Among 14 crystals of space group C2/m, I looked for one with a maximum zone-centre phonon frequency without LO shift of 175.4 cm⁻¹ to within 20.0 cm⁻¹, running PET-OMAD-S in UPET on one candidate after the other. Earlier calculations give the volume per atom for every candidate, listed below.

| candidate | volume per atom (Å³) |
|---|---|
| CoHgPd2O4 | 12.757 |
| Sc6As2S | 19.717 |
| ZrTiSn2S8 | 21.981 |
| Ta3Nb4N7 | 10.510 |
| Al5Tl2 | 20.682 |
| Zr4ZnPt | 19.524 |
| Pt2IrTe6 | 24.345 |
| Y2Si2O7 | 12.955 |
| Hf5Nb2N7 | 11.155 |
| Ti6C5N | 9.777 |
| ZrPtSn2S8 | 22.105 |
| Hf3Nb2N5 | 11.066 |
| Hf3NbN4 | 11.178 |
| In2Au3Sb | 20.944 |

In earlier results for crystals of space group C2/m, the volume per atom and the maximum zone-centre phonon frequency without LO shift mostly move in opposite directions. A larger volume per atom therefore points to a lower maximum zone-centre phonon frequency without LO shift, and that guides the choice. I started with Sc6As2S and got a maximum zone-centre phonon frequency without LO shift of 388.3 cm⁻¹. That is too high, so the next pick has a larger volume per atom: Pt2IrTe6, with 24.345 Å³. It gives 179.6 cm⁻¹. That matches the target within the tolerance, so the search stops with this crystal.